Adjusting the biaxial strain in the (001) plane to set the mean nearest-neighbour distance of IrRu3O8 (C2/m)

This search aims to find the biaxial strain in the (001) plane at which IrRu3O8 (C2/m) attains a mean nearest-neighbour distance of 1.9754 Å, to within 0.0005 Å, using MACE-MPA-0 calculations in MACE. Runs were possible at -1.5, -0.75, 0, +0.75 and +1.5 % and at no other settings, which limits the question to these points.

The search opens with a run at 0 %, which gives 1.9786 Å. The value so far was too high. Because stretching a crystal usually moves its atoms apart, the next run used -0.75 %, which gave 1.9763 Å. The previous step moved toward the target without reaching it, so we continue to -1.5 %, which yields 1.9739 Å. The target of 1.9754 Å falls between the results for -1.5 % and -0.75 %, and since no setting lies between these two, the search stops here without success. Of the pair, -0.75 % comes closest, at 1.9763 Å. A linear estimate between the two gives about -1.03 %.